# Setting the mean nearest-neighbour distance of K3Cr2AgO8 (P-3m1) by adjusting the share of K replaced by Rb

The mean nearest-neighbour distance of K3Cr2AgO8 (P-3m1) depends on the share of K replaced by Rb, and the task is to find the setting at which it equals 1.944 Å within 0.002 Å. All calculations use PBE in VASP. For this question, the available settings are 0, 33.3, 66.7 and 100 %. Runs at any setting in between cannot be made.

As a starting point, a run at 33.3 % yields 1.957 Å.
The result so far is too high, but with only one point the direction of change is not yet known. A second run at 0 % gives 1.944 Å.
The value now agrees with the target of 1.944 Å within the tolerance, and the search is complete after two runs.